## Biaxial strain in the (001) plane as a route to a target volume per atom in ZrHfN2 (P4/mmm)

Calculations with PBEsol in the unnamed code are used to find the biaxial strain in the (001) plane at which ZrHfN2 (P4/mmm) has a volume per atom of 11.776 Å³. A deviation of up to 0.030 Å³ is accepted. Runs can only be done at 0, +1, +2 and +3 %.

A first run at 0 % gives 11.596 Å³.
The current result is too low, and stretching a crystal usually gives it more volume. The search therefore continues with +2 %, which gives 11.985 Å³.
A straight line through the last two points crosses the target at about +0.9 %. Of the available settings, +1 % is nearest. It gives 11.792 Å³.
This is within the tolerance, and the search ends after three runs.